Suppose we want a crystal with a mean nearest-neighbour distance of 2.5225 Å, give or take 0.0300 Å, among 9 crystals of space group P4/mbm. We calculate the mean nearest-neighbour distance of the candidates one by one with PET-OMat-S, using UPET 0.3.1. Here are the candidates with their mean atomic mass, which is known in advance.

| candidate | mean atomic mass (u) |
|---|---|
| Nb3B2 | 60.1 |
| Pr2SnPb2 | 163.0 |
| MnFeB | 40.5 |
| Ga2Mo3 | 85.5 |
| Nb2CrB2 | 51.9 |
| Y2AgGe2 | 86.2 |
| AlPt3 | 153.1 |
| La2InCu2 | 103.9 |
| Ga3Ge2 | 70.9 |

For crystals of space group P4/mbm, earlier results show that the mean atomic mass and the mean nearest-neighbour distance mostly rise together, so that a higher mean atomic mass goes with a larger mean nearest-neighbour distance. We used this trend to pick the next candidate.

We start with La2InCu2. Its mean nearest-neighbour distance is 2.8925 Å.

That lies above the target, so we move to Nb3B2, which has a lower mean atomic mass of 60.1 u. The calculation gives 2.2385 Å.

From a linear estimate based on the last two results, a mean atomic mass of about 79.1 u should reach the target. The best match left is Ga2Mo3, at 85.5 u, which gives 2.5434 Å.

With this result the crystal meets the requirement, and the search stops.